Which of 10 crystals of space group I-4 that contain arsenic has a band gap of 0.6 eV, within 0.1 eV? The band gap is calculated for one candidate at a time, with r2SCAN in VASP. The following table gives the volume per atom of each candidate. All values come from earlier calculations.

| candidate | volume per atom (Å³) |
|---|---|
| GaAsS4 | 24.1 |
| Cd2SiGeAs4 | 24.6 |
| MgHgGe2As4 | 25.0 |
| Cd2GePbAs4 | 27.6 |
| AlAsS4 | 24.1 |
| Be2SiGeAs4 | 19.4 |
| MgGa2SiAs4 | 23.1 |
| ZnCdPb2As4 | 28.3 |
| Zn2SiSnAs4 | 23.3 |
| Al4As2PN | 18.3 |

Earlier results for crystals of space group I-4 that contain arsenic show a trend. Those with a larger volume per atom mostly have a smaller band gap. This guides the choice of the next candidate. Starting candidate: MgHgGe2As4, with 0.3 eV. The value is too low, so the search moves to a smaller volume per atom. GaAsS4 has 24.1 Å³, and its result is 2.1 eV. A straight line through the last two results puts the target at a volume per atom of about 24.9 Å³. Cd2SiGeAs4 comes nearest among those left, at 24.6 Å³. It gives 0.6 eV. This is the crystal that was looked for. The search ends here.